The task is to find the pressure that brings the volume per atom of Cs2AgBiBr6 (Fm-3m) to 32.360 Å³, within 0.300 Å³. Calculations with r2SCAN in VASP answer it. At present the workflow accepts just the settings 0, 2, 4 and 6 GPa.

We begin with a run at 0 GPa, which gives 36.452 Å³.

The current value is too high, and pressure lowers the volume per atom. The next run therefore uses 4 GPa and returns 32.464 Å³. This is within the tolerance, so the search ends.